We search 11 sulfur-doped crystals that contain antimony for one with a substitution energy of -1.128 eV to within 0.060 eV. Candidates are calculated one after another using r2SCAN in the unnamed code.

Values of the change in volume per atom are already available for all candidates from earlier calculations and are summarized in the following table.

| candidate | crystal structure | defect | change in volume (%) |
|---|---|---|---|
| Sr3Si2Sb4 | C2/c | S-doped, cell of 36 atoms | -1.8 |
| InBSbN | R3m | S-doped, cell of 28 atoms | 3.9 |
| InSb | Cmcm | S-doped, cell of 24 atoms | -0.9 |
| Ga4CdSb4Se | R3m | S-doped, cell of 30 atoms | -0.7 |
| Ga6In2Sb3As5 | P3m1 | S-doped, cell of 48 atoms | 0.4 |
| BaZnSnSb2 | Cmc2_1 | S-doped, cell of 30 atoms | -0.8 |
| Ga4Sb2AsP | Pm | S-doped, cell of 32 atoms | 0.9 |
| In7Sb2As5 | C2/m | S-doped, cell of 28 atoms | -1.7 |
| Al4SbP3 | Cm | S-doped, cell of 32 atoms | -0.6 |
| GeSb2Te4 | R3m | S-doped, cell of 28 atoms | -0.9 |
| KCdSb | P4/nmm | S-doped, cell of 24 atoms | -0.5 |

In sulfur-doped crystals that contain antimony, as earlier results show, those with a larger change in volume per atom mostly also have a higher substitution energy. The search is directed accordingly.

Starting with S-doped Ga4Sb2AsP, we obtain a substitution energy of 0.380 eV.

The result lies above the target. Moving to a smaller change in volume per atom, we calculate S-doped Sr3Si2Sb4 (change in volume per atom -1.8 %) and find -1.150 eV.

This crystal matches the target of -1.128 eV within the tolerance and is the one that was looked for.